Locating the share of O replaced by S that yields a desired Young's modulus for SrO (rock salt)

We determine the share of O replaced by S at which SrO (rock salt) attains a Young's modulus of 121.2 GPa to within 3.0 GPa, using PBEsol in Quantum ESPRESSO. No setting other than 0, 25, 50, 75 and 100 % can be sampled.

The first run, at 100 %, gives 85.4 GPa. The first run used a setting at one end of the available range and gave a value below the target, so only settings on one side remain. The next run, at 75 %, gives 93.4 GPa. The change was in the right direction but too small. Moving further, to 25 %, yields 121.1 GPa. The result is close enough to the target of 121.2 GPa, so no further runs are needed.

All runs described above are listed below in the order performed.

| share replaced (%) | Young's modulus (GPa) |
|---|---|
| 100 | 85.4 |
| 75 | 93.4 |
| 25 | 121.1 |